Of 14 crystals of space group C2/m, we looked for one with a volume per atom of 12.799 Å³ to within 0.600 Å³, calculating the volume per atom with PBE in VASP 6.6.1 for one candidate at a time. Below is the mean atomic mass of each candidate, which was known before the search.

| candidate | mean atomic mass (u) |
|---|---|
| GdAlO3 | 46 |
| Cd2SeS | 84 |
| Er4InCo2Ge4 | 108 |
| Al8PtRh2Ru | 60 |
| Mn11W6B5 | 80 |
| Y2Al2SiGe | 55 |
| Fe4Au2Si5Ge2 | 69 |
| Mg4HfSiO8 | 31 |
| HfSn3O8 | 55 |
| Dy2Ga2Fe | 104 |
| Mg6ZnGeSe8 | 57 |
| In3Ni | 101 |
| GaInSb2 | 107 |
| Ba2LaNbS6 | 70 |

Among crystals of space group C2/m, earlier results had shown that the volume per atom was mostly larger where the mean atomic mass was higher. We used this to pick candidates.

The first candidate was Y2Al2SiGe, with a volume per atom of 20.090 Å³.

The result was above the target, so Mg4HfSiO8 came next, at a lower mean atomic mass of 31 u. It gave 10.955 Å³.

The result was below the target, so GdAlO3 came next, at a higher mean atomic mass of 46 u. It gave 12.386 Å³.

This crystal was the one sought, which ended the search.